We seek the biaxial strain in the (001) plane at which WMo2 (Fmmm) has a volume per atom of 16.015 Å³, to within 0.030 Å³, and determine it with PBE calculations in VASP 6.6.1. Only a discrete set of settings can be examined here, namely -1.5, -0.75, 0, +0.75 and +1.5 %.

Starting at -1.5 %, we find 15.665 Å³. The value so far is too low. Since stretching a crystal usually gives it more volume, the next setting lies on the side that corrects this, and it is 0 %. It gives 15.937 Å³. Drawing a straight line through the last two results, we expect the target at about +0.43 %. The closest setting we can use is +0.75 %. It gives 16.071 Å³. The available settings do not allow the target of 16.015 Å³ to be met within the tolerance. The two neighbouring settings 0 % and +0.75 % bracket it, and +0.75 % comes nearer, with 16.071 Å³. A straight line between their results meets the target at about +0.44 %.